The question here is which of 13 crystals that contain gallium has an elastic constant C11 of 260.3 GPa, within 8.0 GPa. The elastic constant C11 is calculated with PET-OMat-S in UPET, for one candidate at a time.

The volume per atom of each candidate is already known from earlier calculations and is listed in the following table.

| candidate | volume per atom (Å³) |
|---|---|
| Sc4GaN5 (R3m) | 14.11 |
| Al2GaSbAs2 (P3m1) | 25.81 |
| Al2GaSbN4 (P3m1) | 12.77 |
| Ga2GeC (P6_3/mmc) | 14.80 |
| AlGa2BSb4 (R3m) | 27.09 |
| GaAs (Pa-3) | 21.94 |
| MgGa2Se4 (I-42m) | 26.11 |
| CaGaCuP2 (I-4m2) | 18.28 |
| GaIn2P3 (P3m1) | 24.58 |
| Ga2AsP (P3m1) | 22.31 |
| Ga2InP3 (I-4m2) | 22.64 |
| GaAgSi (half-Heusler) | 19.02 |
| TaNbGaCo3 (P-6m2) | 13.28 |

Earlier results for crystals that contain gallium show that those with a larger volume per atom mostly have a lower elastic constant C11. This guides the choice among the candidates.

We begin with Ga2InP3, for which the calculation gives 129.3 GPa. This is too low, so a crystal with a smaller volume per atom comes next: Sc4GaN5, whose volume per atom is 14.11 Å³. It gives 223.3 GPa. As the last result is too low, we move to Al2GaSbN4, whose volume per atom is smaller at 12.77 Å³, and obtain 263.1 GPa. This meets the target 260.3 GPa within the tolerance, and the search among the crystals concludes after three runs.